**Finding the biaxial strain in the (11-20) plane at which ZnGeO3 (R-3) reaches a target minimum direct gap**

Here the biaxial strain in the (11-20) plane is varied until the minimum direct gap of ZnGeO3 (R-3) comes to 2.668 eV, allowing 0.020 eV either way. Each run is a WC calculation in Quantum ESPRESSO 7.5. Before these calculations, the structures had been relaxed with a different method, r2SCAN. Runs can be set up at -1.5, 0, +1.5 and +3 %, but not at any setting other than these.

I started at 0 %, which gives 2.577 eV.

The value is below the target. With only one point the direction is unknown, so I tried +1.5 % next, which gives 2.382 eV.

That step went the wrong way. On the other side, at -1.5 %, the calculation gives 2.655 eV.

That counts as a match for the target, and the search is finished after three runs.